**Finding the biaxial strain in the (001) plane that gives Si4Ge3SnC2 (Cm) a chosen density**

At which biaxial strain in the (001) plane does the density of Si4Ge3SnC2 (Cm) reach 4.40 g/cm³, within 0.01 g/cm³? Calculations with PBEsol in the unnamed code answer this. For this question the available settings are -2, -1, 0, +1 and +2 %. No other values can be computed.

A first run is made at 0 %. It gives 4.52 g/cm³.

Here the value is too high, and stretching a crystal usually lowers its density. This points to +2 % as the next setting, which yields 4.40 g/cm³.

This is within the tolerance of the target, so the search ends after two runs.